For BP (zinc blende), we need the strain along [001] under uniaxial stress at which its longitudinal speed of sound comes to 11.308 km/s within 0.007 km/s. We find it with PBEsol runs in Quantum ESPRESSO. Runs can only be done at 0, +0.8, +1.6 and +2.4 %.

The first run, at 0 %, gives 11.350 km/s. Since the opening run used a limiting setting and its value was too high, only one side is left to try. Running +1.6 % next gives 11.264 km/s.

Drawing a straight line through the last two points puts the target near +0.78 %. We run the closest available setting, +0.8 %, and get 11.309 km/s. This lies within the tolerance of the target, so the search ends after three runs.